Biaxial strain in the (001) plane required for a target volume per atom of InFePN (Pmm2)

Target: a volume per atom of 15.16 Å³ for InFePN (Pmm2), within 0.03 Å³, set by biaxial strain in the (001) plane. Runs use PBEsol in GPAW. Calculations are available only at -3, -1.5, 0, +1.5 and +3 %.

A first run at +1.5 % yields 15.35 Å³. The value so far is too high. Since stretching a crystal usually gives it more volume, the next setting is -1.5 %, which gives 14.97 Å³.

By a straight line through the last two results, the target lies at about 0.0 %. Run at the nearest setting, 0 %: 15.17 Å³. The result is within the tolerance, so the search stops here, after three runs.

The runs above are tabulated in the order made.

| strain (%) | volume per atom (Å³) |
|---|---|
| 1.5 | 15.35 |
| -1.5 | 14.97 |
| 0 | 15.17 |